Candidates are taken from 13 crystals of space group P4/mmm and calculated one by one with VASP at the PBEsol level, until one has a volume per atom within 0.70 Å³ of 13.09 Å³. Mean atomic mass of the candidates, known in advance:

| candidate | mean atomic mass (u) |
|---|---|
| Fe3Co | 56.62 |
| Fe2Pd5Pt | 104.86 |
| BaSrLi2F6 | 35.28 |
| CsLaNb2O7 | 51.78 |
| Ca2VGeO6 | 29.97 |
| In2CoCu | 88.03 |
| Al3NiRu2 | 56.96 |
| CdCoO2 | 50.84 |
| SrCaCu2O4 | 39.85 |
| SrCaTe2 | 95.72 |
| V2GaAgO6 | 37.55 |
| Na2AlInCl6 | 40.05 |
| TaNbW2 | 160.38 |

For crystals of space group P4/mmm, earlier results indicate that the volume per atom is mostly larger where the mean atomic mass is higher. Candidates are selected accordingly.

The first candidate is Fe3Co. Its volume per atom is 10.98 Å³.

This is too low, so a crystal with a higher mean atomic mass is next: Al3NiRu2, with 56.96 u. It gives 12.76 Å³.

This is the crystal being searched for, and the search ends.